The question was which of 14 crystals of space group P3m1 has an elastic constant C11 of 133 GPa, within 9 GPa. The elastic constant C11 was calculated with PBE in CP2K, for one candidate at a time. For each candidate the mean nearest-neighbour distance was known beforehand from earlier calculations, as shown in the following table.

```
candidate  mean nearest-neighbour distance (Å)
LiAlS2                                   2.244
SiGe7                                    2.466
CdPbSe2                                  2.767
ZnCdO2                                   2.053
Ge2PbC3                                  2.036
Cd2HgTe2S                                2.734
ZnCd2S3                                  2.464
CdHgTeS                                  2.665
GaInP2                                   2.455
Si4GeC                                   2.188
ZnCd2Se3                                 2.594
Cd2TeSe                                  2.736
Al2InSbP2                                2.452
GaBPN                                    1.790
```

Earlier results for crystals of space group P3m1 show that those with a larger mean nearest-neighbour distance mostly have a lower elastic constant C11, and this was used to guide the choice of candidates.

The first candidate taken was Ge2PbC3, and its elastic constant C11 came out as 271 GPa. To bring the result down, SiGe7 was taken next, as its mean nearest-neighbour distance of 2.466 Å is larger. It gave 131 GPa. With this value the target of 133 GPa is reached within the tolerance, and this crystal was taken as the answer after two runs.